Searching crystals of space group I4/mmm for a wanted maximum zone-centre phonon frequency without LO shift

In this part we want to find which of 11 crystals of space group I4/mmm has a maximum zone-centre phonon frequency without LO shift of 298.6 cm⁻¹, within 10.0 cm⁻¹. The maximum zone-centre phonon frequency without LO shift is calculated for one candidate at a time with LDA in VASP.

We already have the mean atomic mass for all candidates. It is given in the following table.

```
candidate  mean atomic mass (u)
Pb5SeS4                  124.32
WSi2                      80.00
TaW2                     182.88
RbZn2Al2                  54.04
Zr2Au                    126.47
TiAl4Cu                   36.56
Al2Ru                     51.68
Zr2Cu                     82.00
CsZn2Al2                  63.53
CsBrF                     77.27
Zr2Ag                     96.77
```

Earlier results for crystals of space group I4/mmm show that those with a higher mean atomic mass mostly have a lower maximum zone-centre phonon frequency without LO shift. We used this to guide which candidate to try.

The first candidate is Zr2Au, and its maximum zone-centre phonon frequency without LO shift comes out as 214.6 cm⁻¹. The result is too low. Zr2Cu, with a mean atomic mass of 82.00 u, is a candidate with a lower mean atomic mass, and it gives 219.5 cm⁻¹. This is too low, so next we tried a crystal with a lower mean atomic mass: Al2Ru, whose mean atomic mass is 51.68 u. It gives 455.5 cm⁻¹. A straight line through the last two results puts the target at a mean atomic mass of about 71.84 u. Of the candidates left, CsBrF comes nearest (77.27 u), and it gives 298.4 cm⁻¹. Since this is within the tolerance of the target, we can stop here.